Target: an in-plane stress of 0.39 GPa for ZnS (zinc blende), within 0.09 GPa. Setting varied: biaxial strain in the (001) plane. Method: Stillinger-Weber in LAMMPS 22 Jul 2025. The data set covers -1, -0.5, +0.5 and +1 % and no other settings.

The search begins at −0.5 %, with a result of −0.46 GPa. The last value was too low. It is known that more stretching needs more tensile stress. The next run therefore uses +1 %, and the result is 0.81 GPa.

A straight line through the last two runs reaches the target at about +0.50 %. The nearest available setting is +0.5 %. It gives 0.42 GPa. This is close enough to 0.39 GPa. The search is complete.